## Locating the biaxial strain in the (11-20) plane at which MgAl2C2 (P-3m1) reaches a set phonon-limited hole mobility at 300 K in the strained plane

The question for MgAl2C2 (P-3m1) is which biaxial strain in the (11-20) plane gives a phonon-limited hole mobility at 300 K in the strained plane of 69 cm²/(V s) within 1 cm²/(V s). Runs with PBEsol in Quantum ESPRESSO 7.5 settle it. The mobility also draws on other calculations: HSE06 bands from VASP, and GGA electron–phonon couplings from Quantum ESPRESSO. Calculations can be done at -1.6, -0.8, 0, +0.8 and +1.6 % only, which sets the resolution of the answer.

The first run, at -1.6 %, gives 87 cm²/(V s). Run one was made at the edge of the available settings. Its value was too high, which leaves settings on one side only. Setting -0.8 % comes next and gives 80 cm²/(V s). From the last two runs, a linear estimate gives +0.46 %. At +0.8 %, the closest available setting, the result is 69 cm²/(V s). This is within the tolerance, so the search stops here.